A prescribed band gap for TiO2 (I4_1/amd) and the thickness of a film with (001) faces required to reach it

The aim is to find the thickness of a film with (001) faces that brings the band gap of TiO2 (I4_1/amd) to 1.41 eV, within 0.01 eV. This is done by a sequence of calculations with PBEsol in Quantum ESPRESSO. The settings open to calculation are restricted to 4.8, 9.6, 14.3 and 19.1 Å.

At 4.8 Å, the first run yields 1.82 eV.

A value that is too high was obtained in the first run, which used the end point of the range of settings. The remaining settings all lie on one side of it, and 9.6 Å is taken next. It gives 1.46 eV.

Although the value moved towards the target, it did not reach it. The setting is therefore taken further, to 19.1 Å, which gives 1.39 eV.

Since the target falls between the values obtained at 9.6 Å and 19.1 Å, a run at 14.3 Å, which lies between these settings, follows. The result is 1.41 eV.

This is within the tolerance, and the search ends.